### Selecting from sheets that contain selenium by their densities of states near the Fermi level

Which of 10 sheets that contain selenium has a density of states near the Fermi level of 0.42 states/eV per atom, within 0.02 states/eV per atom? To find out, the density of states near the Fermi level is calculated with LDA in the unnamed code for one candidate at a time. Earlier calculations give the mean nearest-neighbour distance of each candidate, as listed in the following table.

| candidate | mean nearest-neighbour distance (Å) |
|---|---|
| TiTa3Se8 | 2.52 |
| PtSeS | 2.43 |
| ZrSnSe4 | 2.66 |
| Ta3NbSe8 | 2.53 |
| VSe2 | 2.44 |
| Ta3MoSe8 | 2.52 |
| Bi3Se4 | 2.87 |
| TaSeS | 2.48 |
| Ta3CrSe8 | 2.49 |
| Ta3VSe8 | 2.51 |

Within sheets that contain selenium, earlier results show the density of states near the Fermi level mostly falling as the mean nearest-neighbour distance rises, so that a larger mean nearest-neighbour distance points to a lower density of states near the Fermi level. This guides the selection.

Calculated first, TaSeS has a density of states near the Fermi level of 0.80 states/eV per atom.

The result lies above the target. The next candidate therefore has a larger mean nearest-neighbour distance, namely ZrSnSe4 at 2.66 Å, and gives 0.20 states/eV per atom.

The result lies below the target. The next candidate therefore has a smaller mean nearest-neighbour distance, namely Ta3NbSe8 at 2.53 Å, and gives 0.41 states/eV per atom.

With this result inside the tolerance, the search among the crystals stops here.